For Cu (fcc), the question is which biaxial strain in the (001) plane brings the volume per atom to 11.509 Å³, within 0.005 Å³. This is answered by calculations with r2SCAN in the unnamed plane-wave code. Runs are limited to 0, +0.75, +1.5 and +2.25 %, and no intermediate settings are available.

Starting at 0 %, we obtain 11.430 Å³. Physically, stretching a crystal usually gives it more volume. As the value so far is too low, the next run was made with +1.5 %, which yields 11.509 Å³. This lies within the tolerance, and the search is complete after two runs in total.